# The biaxial strain in the (001) plane at which Al2B3N5 (Cm) reaches the wanted density

The density of Al2B3N5 (Cm) should come to 3.15 g/cm³, within 0.01 g/cm³. I searched for the biaxial strain in the (001) plane that does this, using PBE in VASP 6.6.1. We can only run it at -4.5, -3, -1.5 and 0 %.

The starting point was 0 %, which gave 2.91 g/cm³.

The value so far is too low. We know that stretching a crystal usually lowers its density. So I tried −3 % next. It gives 3.07 g/cm³.

A straight line through the two latest results hits the target near −4.5 %. The nearest setting is −4.5 %, and there the result was 3.15 g/cm³.

This lies within the tolerance of the target. The search took three runs.

All runs are in the table below, first to last.

```
strain (%)  density (g/cm³)
0                      2.91
−3                     3.07
−4.5                   3.15
```